Finding a crystal with a given band gap among crystals of space group Imm2

Which of 14 crystals of space group Imm2 has a band gap of 1.1 eV, within 0.1 eV? To answer this, the band gap was calculated for one candidate at a time with PBE in SIESTA. The geometries used here come from an earlier relaxation with r2SCAN. Each candidate's mean atomic mass, known before the search, is shown below.

| candidate | mean atomic mass (u) |
|---|---|
| Hf2Al3C2N3 | 50 |
| Y2Sc2Ga2InN7 | 44 |
| HfSi2SnO8 | 40 |
| La2Sc2Ga2InN7 | 51 |
| Hf2Nb3C2N3 | 70 |
| Si2SnCO8 | 26 |
| NaLaZr2O6 | 44 |
| Hf3MoN4 | 86 |
| Hf3VN4 | 80 |
| Si2SnPbO8 | 43 |
| TaReTe2S2 | 114 |
| Hf3TiN4 | 80 |
| LaScAl2O6 | 33 |
| Zn5TeSe2S2 | 68 |

Among crystals of space group Imm2, a higher mean atomic mass has mostly gone with a smaller band gap in earlier results, and the choice of candidates follows this trend.

The first candidate is HfSi2SnO8, with a calculated band gap of 2.9 eV.

As the value is above the target, Hf2Nb3C2N3 is chosen next for its higher mean atomic mass of 70 u, and it gives 0.0 eV.

From a straight line through the two most recent results, the target corresponds to a mean atomic mass of roughly 59 u. The nearest remaining candidate, La2Sc2Ga2InN7 (51 u), gives 0.5 eV.

Below target. Next is Si2SnPbO8, chosen for its lower mean atomic mass (43 u), with the result 1.2 eV.

Hence this crystal is the one being looked for, and no further candidates need to be examined.